# Screening crystals that contain cadmium for a target formation energy

Which of 9 crystals that contain cadmium has a formation energy of −0.6032 eV/atom, within 0.0200 eV/atom? The formation energy is calculated with PBEsol in VASP, one candidate at a time. The mean atomic mass of each candidate is already known and is listed below.

```
candidate   structure  mean atomic mass (u)
CdHg4Te4S          Cm                   146
SrCaCd4Bi4       P2/m                   141
CdHg2Te3           C2                   149
Cd3SeS2            Cm                    80
CdSnSeS          P3m1                    86
HfZnCd           Pma2                   119
ZnCd2Se3        I-4m2                    88
CdHg5Se6         P31m                   132
CaY4CdSe8       F-43m                    81
```

Earlier results for crystals that contain cadmium show that a higher mean atomic mass mostly comes with a higher formation energy. This trend guides the choice of candidates.

The first candidate is CdHg4Te4S, with a calculated formation energy of −0.1819 eV/atom. This is above the target, so the next candidate has a lower mean atomic mass: HfZnCd, with a mean atomic mass of 119 u. It gives −0.0440 eV/atom. The result for HfZnCd moved away from the target, contrary to the working rule, so the mean atomic mass does not determine the outcome alone. The search continues. Since the value exceeds the target, a crystal with a lower mean atomic mass is chosen next. This is CdSnSeS, at 86 u, which gives −0.4660 eV/atom. With the result too high, the search turns to a lower mean atomic mass. Cd3SeS2, with 80 u, gives −0.5946 eV/atom. The search ends here, since this crystal meets the target within the tolerance.